### Which biaxial strain in the (001) plane gives Sr2NbRuO6 (P4/mmm) the mean nearest-neighbour distance we want

Take Sr2NbRuO6 (P4/mmm). Which biaxial strain in the (001) plane gives it a mean nearest-neighbour distance of 2.1575 Å, to within 0.0009 Å? We'll find out by running MACE-MPA-0 in MACE 0.3.16. Runs are possible at 0, +1, +2 and +3 %. That's the full list.

We start at 0 %. That gives 2.1497 Å.

Our value is too low. Because stretching a crystal usually moves its atoms apart, the next step is +1 %. It gives 2.1577 Å.

That is within the tolerance. We stop here.